Calculations with r2SCAN, done in GPAW, are used to find the biaxial strain in the (001) plane at which the band gap of AlGa2N3 (Cc) comes to 2.995 eV, within a tolerance of 0.010 eV. Before these calculations, all structures were relaxed with PBE. For reference, the available settings are -3, -2, -1 and 0 %, and no others.

We begin at 0 %, which gives 2.915 eV. Since the first run already used the outermost setting and fell short, only one side of the range is left to try. With -1 %, the value comes out at 2.999 eV.

With this, the target of 2.995 eV is reached within the tolerance, and no further runs are needed. Between the runs made, 2.995 eV is reached at about -0.95 %, according to an interpolation.